Let me now determine at which biaxial strain in the (0001) plane the minimum optical phonon frequency of Al4NiPt3 (R3) equals 92.6 cm⁻¹ to within 0.5 cm⁻¹. I calculate it with PBEsol, running the unnamed code. Keep in mind that the only settings I am able to compute are -0.5, 0, +0.5 and +1 %.

The first run, at 0 %, gives 99.2 cm⁻¹. The value is too high. With only one run I cannot yet tell in which direction to move, so I make a second run at -0.5 %, which gives 102.0 cm⁻¹. A straight line through the last two runs reaches the target at about +1.18 %. The nearest setting available is +1 %, which gives 92.8 cm⁻¹. This is near enough to 92.6 cm⁻¹, and the search is finished.